Among 13 crystals of space group Imm2 that contain oxygen, we look for a formation energy of −0.8726 eV/atom, within 0.0900 eV/atom. The formation energy of each candidate is calculated in turn, with SevenNet-0 in SevenNet. The following table gives the volume per atom for each candidate, as obtained in earlier calculations.

| candidate | volume per atom (Å³) |
|---|---|
| KYCuO3 | 13.874 |
| CaMgTi2O6 | 10.957 |
| Cd3Cu4O7 | 12.250 |
| Si2GeSnO8 | 9.563 |
| BaAl2SnO6 | 11.482 |
| Mg2Zn2CdO5 | 13.184 |
| HfTi2SnO8 | 11.711 |
| MgZn2O3 | 12.381 |
| SrTi2PbO6 | 12.661 |
| BaCaTi2O6 | 12.894 |
| BaHfAl2O6 | 11.176 |
| KCuSbO3 | 14.087 |
| LaScAl2O6 | 10.507 |

The search is guided by a trend seen in earlier results for crystals of space group Imm2 that contain oxygen, where a larger volume per atom mostly goes with a higher formation energy.

We begin with HfTi2SnO8, which gives −2.8181 eV/atom.

Too low. We therefore choose KCuSbO3, with a larger volume per atom of 14.087 Å³, and obtain −0.9052 eV/atom.

This crystal is the one we were looking for, since its result lies within the tolerance of the target.